The question is which of 9 crystals of space group P-3m1 has a maximum zone-centre phonon frequency without LO shift of 220.9 cm⁻¹ within 10.0 cm⁻¹. To answer it, we calculate the maximum zone-centre phonon frequency without LO shift with PET-OMat-S in UPET, taking the candidates one by one. We already know the mean atomic mass of all the candidates, and it is given in the following table.

```
candidate  mean atomic mass (u)
Hg3TeSe2                 147.89
CoNi7Si4                  48.51
ZnNiGe2                   67.33
BaCaSi4                   48.29
Sc5FeN6                   30.39
NiPt2Si6                  68.60
Fe2Ni3                    57.55
InAg3                    109.61
Co3Pt2                   113.39
```

Earlier results for crystals of space group P-3m1 show that those with a higher mean atomic mass mostly have a lower maximum zone-centre phonon frequency without LO shift, and this guides our choice among the candidates. Our first choice is Sc5FeN6, for which we obtain 640.8 cm⁻¹. This is too high, so a crystal with a higher mean atomic mass is chosen next: Co3Pt2, with a mean atomic mass of 113.39 u. It gives 277.7 cm⁻¹. Since the result is too high, Hg3TeSe2 comes next. Its mean atomic mass of 147.89 u is higher. The calculation gives 102.8 cm⁻¹. At this point the search can go no further. The rule we have followed, together with what the calculations have shown, puts the mean atomic mass of the wanted crystal somewhere between 113.39 u and 147.89 u, yet none of the remaining candidates lies there. Of everything computed in the three runs, the value for Co3Pt2 came closest, at 277.7 cm⁻¹.